I search for the strain along [010] under uniaxial stress that brings the mean nearest-neighbour distance of AlGaIn2Sb4 (Pmm2) to 2.7188 Å ± 0.0010 Å, calculating with PBEsol in VASP 6.6.1. Available settings: -3, -1.5, 0, +1.5 and +3 %. Calculations at other settings are not possible.

Starting at 0 %, I get 2.7071 Å.
So far the result is too low. Because stretching a crystal usually moves its atoms apart, the next run used +1.5 %. It gives 2.7134 Å.
A straight line through the last two runs reaches the target at about +2.8 %. The nearest available setting is +3 %, which gives 2.7181 Å.
This meets the target within the tolerance, which ends the search after three runs.